### Searching crystals that contain zinc for a chosen effective hole mass

This search goes through 13 crystals that contain zinc to find one with an effective hole mass of 0.53 mₑ, within 0.01 mₑ. The effective hole mass is calculated with r2SCAN in the unnamed plane-wave code, one candidate at a time.

Here is the band gap of every candidate, taken from earlier calculations:

```
candidate,structure,band gap (eV)
Zn3HgSe2S2,P3m1,1.18
TiZnN2,P3m1,1.35
MgZn3Se4,P3m1,2.05
Zn4BeSe5,I-4,2.35
Mg2ZnSe2S,I-4m2,2.75
Zn3Te2S,P3m1,0.86
Mg2ZnHgS4,I-42m,2.19
Mg2Zn2CdTe5,I-4m2,1.89
ZnGeP2,P-4m2,0.45
Zn3Ga3Sb2AsS3,Cm,0.65
ZnCdTe2,P3m1,1.24
MgZnHgTe3,P3m1,0.76
Na4Zn3HgAs4,I-42m,0.43
```

For crystals that contain zinc, earlier results show a common pattern: when the band gap is larger, the effective hole mass is mostly larger as well. Let's use that to pick candidates.

As a first try, ZnCdTe2 gives 0.27 mₑ. That falls short, so the next candidate is Mg2ZnSe2S, with a larger band gap of 2.75 eV. Its result is 0.53 mₑ. Here we have found the crystal we wanted, after two runs.